Which of the tantalum vacancies meets a target defect formation energy

To find a defect formation energy of 4.18 eV, within 0.50 eV, among 15 tantalum vacancies, we evaluate the candidates one at a time with SevenNet-0 in SevenNet 0.13.0. For each candidate, earlier calculations already provide the outward shift of the neighbours. The following table summarises these values.

| candidate | crystal structure | defect | mean outward shift of neighbours (Å) |
|---|---|---|---|
| K2TaNbO6 | Fm-3m | Ta vacancy, cell of 39 atoms | 0.11 |
| TaNbRu6 | P4/mmm | Ta vacancy, cell of 31 atoms | −0.10 |
| Ta2WMoC4 | Amm2 | Ta vacancy (site 1 of 2), cell of 23 atoms | 0.08 |
| Ta2AsP | Imm2 | Ta vacancy (next to 4 As and 2 P), cell of 35 atoms | −0.06 |
| Ta4Co3 | P6/mmm | Ta vacancy (15-fold site), cell of 27 atoms | 0.00 |
| KLiTa2O6 | C2 | Ta vacancy (site 2 of 2), cell of 29 atoms | 0.05 |
| Ti2TaN3 | P-3m1 | Ta vacancy, cell of 47 atoms | 0.02 |
| LiTa2AgO6 | R3 | Ta vacancy (site 2 of 2), cell of 39 atoms | 0.21 |
| Ta | bcc | Ta vacancy, cell of 31 atoms | −0.07 |
| Hf2TaNbC4 | P2/m | Ta vacancy, cell of 31 atoms | 0.07 |
| Ta2VC3 | I4/mmm | Ta vacancy, cell of 29 atoms | 0.04 |
| TiTaAl2 | Amm2 | Ta vacancy (site 3 of 3), cell of 23 atoms | −0.04 |
| TaSiC2 | R3m | Ta vacancy, cell of 27 atoms | 0.11 |
| TaMo | Cmmm | Ta vacancy, cell of 31 atoms | −0.10 |
| Ta2O5 | Cmmm | Ta vacancy, cell of 27 atoms | −0.12 |

The search draws on a trend among tantalum vacancies: in earlier results, those with a larger outward shift of the neighbours mostly show a higher defect formation energy.

1. For the first candidate, the Ta vacancy in LiTa2AgO6, the calculation gives 12.50 eV.
2. The value lies above the target, and the Ta vacancy in KLiTa2O6, with a smaller outward shift of the neighbours of 0.05 Å, comes next. The calculation yields 14.65 eV.
3. For the Ta vacancy in KLiTa2O6, the value moves the wrong way despite its outward shift of the neighbours, which shows the limits of the rule of thumb. The search continues. Since the value is too high, the search moves to the Ta vacancy in Ta2O5, whose outward shift of the neighbours is smaller at −0.12 Å. Its result is 2.86 eV.
4. Since the value is too low, the search moves to the Ta vacancy in TaNbRu6, whose outward shift of the neighbours is larger at −0.10 Å. Its result is 3.69 eV.

This meets the target of 4.18 eV, so this crystal is the one sought.